### Choice of biaxial strain in the (100) plane for a target mean nearest-neighbour distance in In8TeSe6S (Cm)

We look for the biaxial strain in the (100) plane at which In8TeSe6S (Cm) has a mean nearest-neighbour distance of 2.639 Å, within 0.002 Å. The runs use PET-MAD-S 1.6+D3(BJ) in UPET. Admissible settings: -1.6, -0.8, 0, +0.8 and +1.6 %. No intermediate values can be computed.

A first calculation at 0 % returns 2.636 Å. The last result is too low, and stretching a crystal usually moves its atoms apart. Accordingly, +1.6 % is tried next. It yields 2.652 Å. The target is enclosed by the runs at 0 % and +1.6 %. At +0.8 %, between them, the value is 2.644 Å. Result: no setting is within the tolerance. The target 2.639 Å is bracketed by the neighbours 0 % and +0.8 %, but both miss it. Closest: 0 %, with 2.636 Å. Linear estimate for the target: about +0.30 %.

For reference, the runs are tabulated here in the order in which they were carried out.

| strain (%) | mean nearest-neighbour distance (Å) |
|---|---|
| 0 | 2.636 |
| 1.6 | 2.652 |
| 0.8 | 2.644 |